## Search over biaxial strain in its plane for the ionisation energy of Bi2Te2S (single layer)

The question is which biaxial strain in its plane brings the ionisation energy of Bi2Te2S (single layer) to 5.450 eV, within 0.010 eV. It is answered with PBEsol in GPAW 26.7.0. The structures used here come from an earlier relaxation with PBE. The data set covers 0, +1, +2 and +4 % and no other settings.

First run: at 0 %, 5.361 eV. The first run used a setting at one end of the range. Its result was too low. Only settings on one side are left. The next run uses +1 % and gives 5.457 eV. This matches the target of 5.450 eV within the tolerance. The search stops after two runs.